We seek the strain along [0001] under uniaxial stress at which MnCO3 (R-3c) has a volume per atom of 10.152 Å³. A deviation of 0.010 Å³ is accepted. The volume per atom is calculated with r2SCAN, using VASP. Calculations are available only at the following settings: -2, -1, 0, +1 and +2 %.

The search starts at +2 %, which gives 10.314 Å³. The current value is too high. We recall that stretching a crystal usually gives it more volume. This points to 0 % as the next setting, and the calculation gives 10.210 Å³. A straight line through the two latest results suggests about −1.1 %. Since −1 % is the nearest setting, we run there. It gives 10.159 Å³. That value falls within the tolerance, and the search stops here.